Which of 14 films that contain cadmium has a band gap of 1.8 eV, within 0.1 eV? Candidates are calculated one at a time with PBE in GPAW 26.7.0. The table below gives the mean nearest-neighbour distance of each candidate. All values come from earlier calculations.

| candidate | crystal structure | film | mean nearest-neighbour distance (Å) |
|---|---|---|---|
| In3Cd(0001) | P6_3/mmc | 13.5 Å | 3.2990 |
| ZnCd2S3(11-20) | P3m1 | 4.1 Å | 2.3744 |
| CdS(110) | zinc blende | 10.5 Å | 2.5146 |
| CdTe(10-10) | wurtzite | 4.0 Å | 2.7858 |
| CdSnTe3(11-20) | R3m | 8.7 Å | 2.8593 |
| CdHgTeSe(11-20) | R3m | 9.1 Å | 2.6939 |
| Cd2TeSe(11-20) | P3m1 | 4.5 Å | 2.6449 |
| Li2CdSiGe2(11-20) | R3m | 6.5 Å | 2.5743 |
| CdSnO3(001) | Pnma | 5.6 Å | 2.0745 |
| Mg6CdPb(0001) | – | 10 Å, Pb at the surface | 3.1169 |
| Cd2SeS(11-20) | R-3m | 4.0 Å | 2.5309 |
| Zn2CdSeS2(100) | Imm2 | 6.0 Å | 2.3797 |
| CdSe(110) | zinc blende | 13.1 Å | 2.6353 |
| HgCdTe2(11-20) | P3m1 | 11.7 Å | 2.8194 |

Earlier results are available for films that contain cadmium. They show that the band gap mostly falls as the mean nearest-neighbour distance rises, so a larger mean nearest-neighbour distance points to a smaller band gap. This guides the selection. The first candidate is CdSe(110), with a band gap of 1.1 eV. This result is too low, so the next candidate should have a smaller mean nearest-neighbour distance. It is Zn2CdSeS2(100), with a mean nearest-neighbour distance of 2.3797 Å, and gives 1.9 eV. The crystal therefore meets the target. No further candidates were examined.